# Searching films that contain tantalum for a target surface energy

Among 8 films that contain tantalum, we want the one whose surface energy lies within 0.1 J/m² of 0.6 J/m². We calculate the surface energy for one candidate at a time with SevenNet-0, using SevenNet. For each candidate we already have the mean nearest-neighbour distance from previous calculations, as listed here:

| candidate | crystal structure | film | mean nearest-neighbour distance (Å) |
|---|---|---|---|
| TaN(10-10) | NiAs type | 12.5 Å | 2.1925 |
| TaCo2Mo(110) | Pmmm | 6.5 Å | 2.5427 |
| TaNbC2(11-20) | P-6m2 | 5.6 Å | 2.0724 |
| TaNb2P3(11-20) | P-6m2 | 10.0 Å | 2.5010 |
| BaTaSbO6(11-20) | P312 | 10.7 Å | 2.0350 |
| TaCuS3(001) | Pnma | 17.5 Å | 2.2992 |
| TaCo3(111) | Cu3Au type | 6.2 Å | 2.5225 |
| Ba2LaTaO6(010) | C2/m | 9.1 Å | 2.1746 |

In earlier results for films that contain tantalum, candidates with a larger mean nearest-neighbour distance mostly showed a higher surface energy. That trend guides the selection here.

1. Run 1: TaCuS3(001), giving 0.2 J/m².
2. To bring the value up toward the target, we try a larger mean nearest-neighbour distance. TaCo3(111), at 2.5225 Å, gives 2.1 J/m².
3. To bring the value down toward the target, we try a smaller mean nearest-neighbour distance. TaNb2P3(11-20), at 2.5010 Å, gives 1.8 J/m².

Where this leaves us: the wanted crystal should have a mean nearest-neighbour distance no lower than 2.2992 Å and no higher than 2.5010 Å. No candidate left untried meets that condition, so the search is closed after three runs. The best result was 0.2 J/m², obtained for TaCuS3(001).